At which strain along [1-100] under uniaxial stress does the volume per atom of SiC (P3m1) come to 10.35 Å³, within 0.01 Å³? This is answered by Vashishta calculations carried out in LAMMPS 22 Jul 2025. Runs are restricted to -2, -1, 0, +1 and +2 %, and no other settings can be used.

Starting at 0 %, the result is 10.29 Å³. It is known that stretching a crystal usually gives it more volume. With the current value too low, +2 % was therefore chosen next, and 10.39 Å³ was obtained. From a straight line through the last two results, the target is expected at about +1.2 %. The run at +1 %, the nearest possible, gives 10.34 Å³. This is within the tolerance, and the search ends.